This search concerns Li2GaRh (F-43m) and its mean nearest-neighbour distance. The target is 2.5890 Å, with a tolerance of 0.0020 Å. The setting to vary is the biaxial strain in the (001) plane, and the runs use MACE-MPA-0 in MACE. We can run calculations at the following settings only: -2.4, -1.2, 0, +1.2 and +2.4 %.

A first calculation at 0 % yields 2.6014 Å. At this point the value is too high. The relevant fact is that stretching a crystal usually moves its atoms apart. This points to -1.2 % as the next setting. The run gives 2.5941 Å.

A straight line through the last two runs reaches the target at about -2.0 %. The nearest available setting is -2.4 %. It gives 2.5888 Å. The search is complete. At -2.4 % the result is 2.5888 Å, close enough to 2.5890 Å.